## ScInN2 (R-3m): finding the biaxial strain in the (10-10) plane that gives the wanted minimum direct gap

I looked for the biaxial strain in the (10-10) plane that gives ScInN2 (R-3m) a minimum direct gap of 2.39 eV, allowing 0.03 eV either way. The calculations use PBEsol in GPAW. The available runs cover 0, +1, +2 and +3 % and nothing in between.

The first run, at 0 %, gives 2.55 eV. My first run used a setting at one end of the available range, and the value came out too high. That left only the settings on one side. I ran +1 % next, and it gave 2.39 eV. That is within the tolerance, so I ended the search here after two runs.